**The density of states near the Fermi level across crystals of two elements and how to hit a target**

To find which of 10 crystals of two elements has a density of states near the Fermi level of 0.387 states/eV per atom within 0.010 states/eV per atom, we run RPBE+D3 calculations in VASP, one candidate at a time. The structures used here come from a prior relaxation with PBEsol.

Below we list the mean atomic mass, which is already available for all candidates.

| candidate | mean atomic mass (u) |
|---|---|
| Ge3Sn (R3m) | 84.15 |
| SnAs (rock salt) | 96.82 |
| MgAu (CsCl type) | 110.64 |
| In3Au (C2/m) | 135.36 |
| BaPb (Cmcm) | 172.26 |
| BaSi2 (P-3m1) | 64.50 |
| LaB6 (Pm-3m) | 29.11 |
| In3Au (P6_3/mmc) | 135.36 |
| In3Au (I4/mmm) | 135.36 |
| AlCu (P4/mmm) | 45.26 |

The choice is guided by earlier results for crystals of two elements: those whose mean atomic mass is higher mostly have a density of states near the Fermi level that is higher.

First up is MgAu, which gives 0.281 states/eV per atom.

Since the result is below the target, the next candidate should have a higher mean atomic mass. We pick In3Au (P6_3/mmc) (135.36 u), which gives 0.386 states/eV per atom.

That settles it: this is the crystal the search set out to find.